### Adjusting pressure to reach a specified minimum optical phonon frequency in WMoSe2S2 (R3m)

At which pressure does the minimum optical phonon frequency of WMoSe2S2 (R3m) reach 37.3 cm⁻¹, within 0.5 cm⁻¹? Calculations with PBE+D3(BJ) in VASP are used to find it. Calculations are limited to 0, 1, 2 and 3 GPa.

The search begins at 3 GPa, which gives 40.3 cm⁻¹. The value from the first run, taken at a range limit, exceeds the target. The search continues on the one open side with 1 GPa, which gives 34.0 cm⁻¹.

The last two results, joined by a straight line, reach the target at about 2.0 GPa. At 2 GPa, the nearest available setting, the result is 37.4 cm⁻¹. This matches the target within tolerance. Three runs in total.